Adjustment of the ionisation energy of GaAs (wurtzite) by thickness of a film with (10-10) faces

The aim is to determine the thickness of a film with (10-10) faces for which GaAs (wurtzite) attains an ionisation energy of 5.29 eV, within a tolerance of 0.02 eV. The calculations are carried out in Quantum ESPRESSO with PBEsol. Calculations are available only at the following settings: 3.5, 6.9, 10.4 and 13.8 Å.

Starting at 6.9 Å, the value obtained is 4.98 eV.
As the result falls short of the target and the direction of change is not yet known, a further run follows at 13.8 Å, giving 4.88 eV.
As the last step increased the distance from the target, the direction is reversed and a run at 3.5 Å follows. It yields 5.30 eV.
The result is within the tolerance, so no further run is needed. In total, three runs were made.